Which biaxial strain in the (10-10) plane gives La5AgPb3 (P6_3/mcm) a volume per atom of 32.60 Å³? A deviation of up to 0.05 Å³ is accepted. The volume per atom is calculated with r2SCAN in VASP. Only 0, +0.8, +1.6 and +2.4 % are open to calculation.

The first run, at +1.6 %, gives 33.23 Å³. The result is too high, and stretching a crystal usually gives it more volume. So +0.8 % is the next setting. It yields 32.92 Å³.

Assuming a straight line through the last two runs, the target falls at about -0.03 %. The nearest setting, 0 %, gives 32.61 Å³. The target is 32.60 Å³, and this result lies within the tolerance. We stop here.